We look for the pressure that brings the lattice parameter a of Si2GeO6 (C222) to 5.031 Å within 0.007 Å, using MACE-MPA-0 in MACE. Only 0, 3, 6, 9 and 12 GPa are available as settings for the runs.

The first run, at 0 GPa, gives 5.163 Å. The current result is too high. We use the fact that pressure usually shortens the lattice parameters and choose 6 GPa as the next setting. This run gives 5.090 Å.

A linear estimate puts the target at about 10.8 GPa. The closest available setting is 12 GPa, which yields 5.027 Å. This matches the target 5.031 Å within the tolerance, so no further run is needed. The search uses three runs.